The aim here is to find the biaxial strain in the (100) plane at which LiFeS2O8 (C2/m) has a strain normal to the plane of −0.29 %, within 0.06 %, using PBEsol calculations in Quantum ESPRESSO 7.5. No intermediate settings are available, as runs are limited to -1.5, -0.75, +0.75 and +1.5 %.

A first calculation at −0.75 % returns 0.26 %. At this point the result is too high. It is known that a crystal that is stretched in a plane usually gets thinner across it, so the search moves to +1.5 %, obtaining −0.43 %.

Drawing a straight line through the two most recent points suggests about +1.04 %. The closest setting that can be used is +0.75 %, yielding −0.13 %. No setting meets the tolerance. The target of −0.29 % lies between the results for the neighbouring settings +0.75 % and +1.5 %, but neither is close enough. The nearer is +1.5 %, at −0.43 %. A straight line between the two results reaches the target at about +1.15 %.